The question is at which biaxial strain in the (0001) plane the density of HfSiC2 (P6_3mc) reaches 7.12 g/cm³, within 0.01 g/cm³. I answered it with PBE calculations in VASP. The setup allows runs at 0, +0.5, +1 and +1.5 % and at no other settings.

Starting at 0 % gives 7.22 g/cm³. The value so far is too high. Since stretching a crystal usually lowers its density, the next run was +1 %, which gave 7.12 g/cm³. This lies within the tolerance of the target, which ends the search.